## Solving for biaxial strain in the (0001) plane: the strain normal to the plane of SrHgO2 (R-3m)

We look for the biaxial strain in the (0001) plane that brings the strain normal to the plane of SrHgO2 (R-3m) to 0.8 % within 0.1 %, using MACE-MPA-0 in MACE. The set of possible settings consists of -1.5, -0.75, +0.75 and +1.5 % and nothing in between.

The search begins at −0.75 %, which gives 0.4 %.

The current result is too low. We use the fact that a crystal that is stretched in a plane usually gets thinner across it and choose −1.5 % as the next setting. This run gives 0.7 %. The result meets the target 0.8 % within the tolerance, and we stop here after two runs.